**Pressure as a control on the lattice parameter c of LaCuS2 (P2_1/c)**

At which pressure would the lattice parameter c of LaCuS2 (P2_1/c) come to 6.67 Å, within 0.01 Å? We answered this with PET-OMat-S+D3(BJ) runs in UPET. The search was limited to the settings for which runs were possible, namely 0, 4, 8 and 16 GPa.

A first run at 0 GPa gave 6.82 Å.

The result so far was too high. It is known that pressure usually shortens the lattice parameters, so 4 GPa was chosen next and gave 6.73 Å.

A straight line through the last two runs reached the target at about 6.7 GPa. The nearest available setting was 8 GPa, which gave 6.67 Å.

This was within the tolerance, and the search ended after three runs.